Tuning the mean nearest-neighbour distance of Al2Cu (antifluorite) by biaxial strain in the (001) plane

We run UPET with PET-OMat-S at several values of the biaxial strain in the (001) plane until the mean nearest-neighbour distance of Al2Cu (antifluorite) lies within 0.0030 Å of 2.5117 Å. Runs are possible only at -3, -1.5, 0, +1.5 and +3 %, and the search therefore stays within this set.

At 0 %, the first calculation yields 2.4993 Å. So far the value is too low. We know that stretching a crystal usually moves its atoms apart. The next run therefore uses +3 % and returns 2.5285 Å.

Drawing a straight line through the last two results, we expect the target at about +1.3 %. The run at +1.5 %, the nearest setting, yields 2.5126 Å. This lies within the tolerance, and the search ends after three runs.